Using PBEsol in VASP, we look for the biaxial strain in the (11-20) plane at which the mean nearest-neighbour distance of AlSb (wurtzite) equals 2.675 Å to within 0.001 Å. Keep in mind that calculations are available only at -1, -0.5, 0, +0.5 and +1 %, so the answer has to be one of these settings.

At 0 %, the first calculation yields 2.668 Å. So far the result is too low. Recall that stretching a crystal usually moves its atoms apart. Following that, we try +0.5 % next and obtain 2.671 Å. Drawing a straight line through the last two results, we expect the target at about +1.17 %. The nearest setting we can use is +1 %, and it gives 2.675 Å. The result lies within the tolerance, and we are done.